# Exercise: tuning the lattice parameter a of Si5Ge3PbC3 (P3m1) through the pressure

The task is to find the pressure that brings the lattice parameter a of Si5Ge3PbC3 (P3m1) to 2.98 Å, within 0.01 Å. Each run is a calculation with rev-vdW-DF2 in VASP. Runs are possible only at the settings 0, 4, 8 and 16 GPa.

Step 1: run at 0 GPa. The value is 3.16 Å. We have a value that is too high. It is known that pressure usually shortens the lattice parameters. That points the search toward 8 GPa. With 8 GPa we obtain 3.04 Å. That step was in the right direction, but too short. The next run is at 16 GPa. It yields 2.98 Å. The tolerance is met. The search took three runs.